Goal: a minimum direct gap of 2.410 eV for V2Zn2O7 (C2/m), within 0.009 eV, by varying the strain along [100] under uniaxial stress. All runs use r2SCAN in VASP. Calculations can be run at -3.6, -2.4, -1.2 and 0 % and at no other settings.

Run 1 at 0 %: 2.511 eV. The value from the first run, made at an end of the range, is too high. The settings left all lie on one side. The next run uses −2.4 % and yields 2.407 eV. With this result inside the tolerance, the search for 2.410 eV is complete.